At which biaxial strain in the (0001) plane does SiO2 (P6_422) reach a minimum direct gap of 5.678 eV, within 0.005 eV? I worked this out with PBEsol calculations in GPAW 26.7.0. Keep in mind that the calculations can only be done at -1.6, -0.8, 0, +0.8 and +1.6 %.

The first run, at 0 %, gave 5.655 eV. Too low, but with only one run I couldn't tell which way to move. A second run at -0.8 % gave 5.625 eV. The last two runs, joined by a straight line, point to roughly +0.61 %. I used +0.8 %, the closest available, and it gave 5.676 eV. This lands close enough to the target of 5.678 eV, and the search ended after three runs.